# Selection among crystals of three elements by band gap

Among 13 crystals of three elements, one with a band gap of 3.64 eV, within 0.20 eV, was searched for by calculating candidates one by one with MS2 in VASP 6.6.1. Each structure had been relaxed with PBE before the present calculations. The table below lists the known mean atomic mass of each candidate.

| candidate | structure | mean atomic mass (u) |
|---|---|---|
| Hf3V2N5 | Immm | 70.7 |
| Zn4SeS3 | R3m | 54.6 |
| HgCdTe2 | P3m1 | 142.1 |
| MgSiN2 | Pna2_1 | 20.1 |
| CdHgS2 | P-4m2 | 94.3 |
| Sr2IrO4 | I4/mmm | 61.6 |
| Ta3AgW4 | Pm | 173.3 |
| TiGeO4 | F-43m | 30.7 |
| Zr2NbN3 | P-3m1 | 52.9 |
| PbTiO3 | Amm2 | 60.6 |
| YTaO4 | C2/c | 55.6 |
| LiNbO3 | Cmcm | 29.6 |
| LaAlGe | I4_1md | 79.5 |

For crystals of three elements, earlier results indicate that the band gap is mostly smaller where the mean atomic mass is higher. This served as a guide in the search.

1. The first candidate, Hf3V2N5, gives a band gap of 0.00 eV.
2. With the value below the target, we turned to MgSiN2, whose mean atomic mass is lower at 20.1 u, giving 4.29 eV.
3. Assuming a linear relation between the last two points, the target corresponds to a mean atomic mass of roughly 27.8 u. Among the candidates left, LiNbO3 is closest at 29.6 u, and it yields 3.53 eV.

Since its value matches the target of 3.64 eV within the tolerance, this crystal is the one that was looked for.